Li2AuBi (F-43m): the pressure is sought at which the mean nearest-neighbour distance equals 2.83 Å within 0.01 Å. Runs use MACE-MPA-0 in MACE 0.3.16. The available settings are limited to 0, 2.5, 5 and 7.5 GPa.

The first run, at 0 GPa, gives 2.94 Å.
Pressure usually brings the atoms closer together. With the value too high, the next run uses 5 GPa and gives 2.86 Å.
A straight line through the last two runs reaches the target at about 6.9 GPa. The nearest available setting, 7.5 GPa, gives 2.83 Å.
The target is 2.83 Å, and this result is within tolerance. The search ends after three runs.